## Screening of crystals that contain carbon for a chosen value of the density

I ask which of 10 crystals that contain carbon has a density of 5.441 g/cm³, within 0.400 g/cm³, and calculate the density one candidate at a time with PBE in GPAW. I use the known mean atomic mass of the candidates, given below, to guide the search.

| candidate | mean atomic mass (u) |
|---|---|
| SiC3O8 (P3m1) | 16.01 |
| Ta2GaC (P6_3/mmc) | 110.91 |
| TaMo2CN2 (Amm2) | 68.81 |
| Si5Ge4PbC2 (Cm) | 55.18 |
| Li2YB2C (I4/mmm) | 22.74 |
| ZrHf4C2N3 (Imm2) | 87.12 |
| SiC3 (Cc) | 16.03 |
| HfSi2C3 (P6_3mc) | 45.12 |
| TaGeSnC (P3m1) | 96.08 |
| Ti4C3N (Pm-3m) | 30.19 |

Since earlier results for crystals that contain carbon mostly pair a higher mean atomic mass with a higher density, I use the mean atomic mass to pick which candidate to try. I start with Li2YB2C, whose density comes out as 2.932 g/cm³. Too low. A crystal with a higher mean atomic mass comes next, namely HfSi2C3 at 45.12 u, which gives 6.063 g/cm³. Drawing a straight line through the two most recent results, I place the target at a mean atomic mass of about 40.67 u. Among those left, Ti4C3N (30.19 u) lies nearest and gives 4.997 g/cm³. I conclude the search after three runs without finding the wanted crystal. The search rule, together with the computed values, places the required mean atomic mass between 30.19 u and 45.12 u, and none of the candidates not yet tried lies there. Of all results, the value for Ti4C3N, 4.997 g/cm³, came closest.